For FeNiPdPt (Pmmm) we are looking for the pressure that gives a mean nearest-neighbour distance of 2.6051 Å, with a tolerance of 0.0040 Å. The calculations use PET-OMat-S in UPET. The list of possible settings is short: 0, 4, 8 and 16 GPa. Nothing outside that list can be run.

A first run at 4 GPa gives 2.6122 Å. The value so far is too high. We know that pressure usually brings the atoms closer together, so the next setting should be on the side this points to. That is 8 GPa, and it gives 2.6030 Å. That is within the tolerance of the target, so the search ends here.